### Finding the strain along [100] under uniaxial stress that gives In2Ag3Sn (P4/mmm) the wanted volume per atom

At which strain along [100] under uniaxial stress does the volume per atom of In2Ag3Sn (P4/mmm) reach 20.206 Å³, within 0.005 Å³? I answer this question with PBEsol calculations in VASP. The settings at which I am able to carry out runs are 0, +0.75, +1.5 and +2.25 %.

At 0 % the calculation gives 20.173 Å³. My result is too low at this point. Since stretching a crystal usually gives it more volume, the next setting should be +1.5 %. It gives 20.242 Å³.

A linear estimate based on the last two runs gives about +0.72 %. Since +0.75 % is the nearest setting available, I run it and find 20.205 Å³. With this I have reached 20.206 Å³ within the tolerance, after three runs in all.